So we have 11 crystals that contain ruthenium to pick from. Target mean nearest-neighbour distance: 1.949 Å, tolerance 0.030 Å. Calculations are rev-vdW-DF2 in CP2K 2026.2, one crystal at a time. Here's the mean atomic mass of each candidate. That part is known already.

| candidate | mean atomic mass (u) |
|---|---|
| RuS2 (P6_3/mmc) | 55 |
| TiRu (CsCl type) | 74 |
| RuMo (WC type) | 99 |
| Al5Ni3CuRu (P4mm) | 48 |
| NiCuRu (Imm2) | 74 |
| NbRuSi (half-Heusler) | 74 |
| RuO2 (P4_2/mnm) | 44 |
| LiCu3Ru2S6 (C2/m) | 49 |
| Ru2BiAsO6 (R3) | 58 |
| RuSb2 (Pnnm) | 115 |
| ScRu (CsCl type) | 73 |

Here is a useful trend. Among crystals that contain ruthenium, when the mean atomic mass is higher, the mean nearest-neighbour distance is mostly larger too. Earlier results show this. We follow it.

Let's begin with RuMo. We get 2.735 Å. Above target. Next is RuO2, whose mean atomic mass is lower, at 44 u. We get 1.953 Å. That matches 1.949 Å. This is the one. It took two runs.